## Share of La replaced by Y required for a target volume per atom in La3AlO6 (Cmc2_1)

Calculations with SevenNet-0 in SevenNet were used to find the share of La replaced by Y at which the volume per atom of La3AlO6 (Cmc2_1) came to 13.4 Å³, to within 0.1 Å³. Runs were available for 0, 33.3, 66.7, 83.3 and 100 %, and only for these.

A first run was made at 0 %. It gave 15.8 Å³. With the first run at the end of the range and its value too high, only one direction was left to search. The run at 66.7 % followed and returned 14.2 Å³. Since the last step had not gone far enough, the search continued to 100 %. The result was 13.4 Å³. The result lay within the tolerance of the target, so no further runs were made.